Finding the thickness of a film with (11-20) faces that gives BN (wurtzite) a target electron affinity

The target here is an electron affinity of 2.888 eV for BN (wurtzite), accepted within 0.030 eV. Runs at different values of the thickness of a film with (11-20) faces are calculated with WC in SIESTA until one meets it. Before these calculations, the structures had been relaxed with a different method, PBE. Runs are available only at the following settings: 3.8, 6.4, 8.9 and 11.5 Å.

Starting at 11.5 Å, the calculation returns 2.796 eV. With the first run at the edge of the available settings already too low, the search can only continue in one direction. It proceeds to 6.4 Å, where the result is 2.959 eV.

The runs at 6.4 Å and 11.5 Å bracket the target. A run at 8.9 Å, which lies between them, gives 2.892 eV. With this result inside the tolerance, the workflow stops, having used three runs in total.